Here's a search for the pressure at which HfVSiC (R3m) has a volume per atom of 12.363 Å³ (tolerance 0.060 Å³). All runs are CHGNet 0.3.0, done in the chgnet package. Only 0, 5, 10 and 20 GPa are available as settings for the runs, so intermediate values can't be checked directly.

I started at 0 GPa and got 13.581 Å³. The value so far is too high. Since pressure lowers the volume per atom, the next setting to try is 5 GPa, which gave 13.218 Å³. A straight-line fit to the last two runs points to about 16.8 GPa. The nearest setting is 20 GPa, with a result of 12.338 Å³. That's within the tolerance, so the search is done.